**Selection of crystals that contain magnesium by bulk modulus**

The aim was to find which of 13 crystals that contain magnesium had a bulk modulus of 147.0 GPa, within 4.0 GPa. The bulk modulus was calculated for one candidate at a time with PET-OMat-S in UPET.

The mean nearest-neighbour distance of each candidate was known from earlier calculations and is listed below.

```
candidate      structure  mean nearest-neighbour distance (Å)
MgCuO2              Amm2                                1.996
MgZnCd2Se2S2        Fmm2                                2.476
Mg3Zn3Ga4N8           C2                                1.997
Mg2TiO4           spinel                                1.927
Mg14ZnIn            Amm2                                3.119
MgCd3              P-6m2                                3.083
MgTiCu2O4          P-6m2                                2.019
Mg5TeSe2S2         I-4m2                                2.564
Mg3H3N             Pm-3m                                2.110
MgAu2SiS4         Pmn2_1                                2.242
MgCd3HgS5            R3m                                2.541
MgCuS2             P-4m2                                2.331
Mg3Sc         Cu3Au type                                3.191
```

In earlier results for crystals that contain magnesium, those with a larger mean nearest-neighbour distance mostly had a lower bulk modulus, and this trend guided the search.

The search began with MgCd3, whose bulk modulus came out as 37.9 GPa. Being too low, this pointed to a crystal with a smaller mean nearest-neighbour distance. The choice was MgCuO2, with 1.996 Å, and it gave 122.7 GPa. This was too low, so a crystal with a smaller mean nearest-neighbour distance came next: Mg2TiO4, with a mean nearest-neighbour distance of 1.927 Å. It gave 148.5 GPa. This was the crystal that had been looked for, and the search ended after three runs.